A sequence of runs with PBEsol in VASP is carried out to identify the biaxial strain in the (001) plane at which the in-plane stress of TiSi2O6 (C222) equals 1.6 GPa within 0.2 GPa. The settings considered here are restricted to -1.5, -0.75, +0.75 and +1.5 %.

A first calculation at -1.5 % gives -1.6 GPa.
It is known that more stretching needs more tensile stress. With the current value too low, the calculation was therefore repeated at -0.75 %, which yielded -0.8 GPa.
A linear estimate from the last two runs places the target near +1.50 %. The closest setting available is +1.5 %, and it yields 1.6 GPa.
The target is thus reached within the tolerance, and the search was completed after three runs.